Selection from crystals of two elements by Fermi velocity

The search covers 13 crystals of two elements, with the aim of finding a Fermi velocity of 1.950 ×10⁵ m/s (tolerance 0.400 ×10⁵ m/s). Candidates were calculated one after another with PBEsol in SIESTA.

The volume per atom of each candidate, taken from earlier calculations, is listed below.

```
candidate	structure	volume per atom (Å³)
ScP2	P6/mmm	16.248
FeCo3	Pmm2	10.604
CuRu	C2/m	12.575
Au2Sn	I4/mmm	19.422
SnP	P-3m1	25.101
CuPt3	I4/mmm	14.165
In2Co	P4/mmm	19.018
LuBr2	fluorite	26.032
CuPd3	I4/mmm	13.743
TiMo	Cmmm	15.527
FePt	R-3m	13.550
Ga2Au	antifluorite	19.190
InSi	wurtzite	26.589
```

Among crystals of two elements, a larger volume per atom has mostly gone with a higher Fermi velocity in earlier results, and the selection was made accordingly.

For LuBr2, the first candidate, the calculated Fermi velocity is 3.637 ×10⁵ m/s.

The value lies above the target. Au2Sn, whose volume per atom is smaller at 19.422 Å³, was calculated next and gives 11.898 ×10⁵ m/s.

Contrary to the expected trend, the result for Au2Sn is further from the target. The volume per atom is therefore not all that counts. Further candidates were calculated. To lower the result, a candidate with a smaller volume per atom was selected: FeCo3, with 10.604 Å³. It gives 2.210 ×10⁵ m/s.

With this result within the tolerance, the search is complete. It required three runs.